The aim here is to find the share of N replaced by C at which TiNbN2 (P4/mmm) has a volume per atom of 10.05 Å³, give or take 0.03 Å³. Each run uses LDA in VASP 6.6.1. For this, the options are 0, 25, 50, 75 and 100 %, with nothing outside that list.

Run one is at 75 % and comes out at 10.21 Å³.
Since the result is above the target and one run cannot show the way, the next run is at 50 %. It comes out at 10.07 Å³.
This is close enough to 10.05 Å³, and the search ends.